Which crystal has a band gap of 2.68 eV, within 0.10 eV? There are 14 crystals that contain gallium to choose from. We calculate the band gap for one at a time, with r2SCAN in the unnamed plane-wave code.

We already know the formation energy of every candidate from earlier calculations. The values are as follows.

```
candidate    structure  formation energy (eV/atom)
Ga4In4As3P5       Amm2                       −0.42
AlGaIn2N4         P3m1                       −0.51
Sc6Ga2O          Fm-3m                       −1.06
YAlGaN3             Cm                       −1.32
YGaN2           P4/mmm                       −0.79
Ga2BP3            Imm2                       −0.38
Ga4Co6Ge3Sn         C2                       −0.05
ScGa2InO6           R3                       −2.42
Ga3In5Pd4        P-43m                       −0.44
GaSe              Pnnm                       −0.60
LuGaO3             R3c                       −2.92
GaNi4Sn2Sb      I4/mmm                        0.15
AlGa4Sb3AsP         Cm                       −0.32
Ga6As5P             Cm                       −0.46
```

Earlier results for crystals that contain gallium show that those with a higher formation energy mostly have a smaller band gap. We use this to choose the next candidate.

We start with YGaN2. The result is 0.00 eV. This is too low. So we pick a crystal with a lower formation energy: ScGa2InO6, with −2.42 eV/atom. It gives 3.56 eV. We are too high. A crystal with a higher formation energy should help. YAlGaN3 has −1.32 eV/atom and gives 2.69 eV. With 2.69 eV, YAlGaN3 meets the target. The search is over after three runs.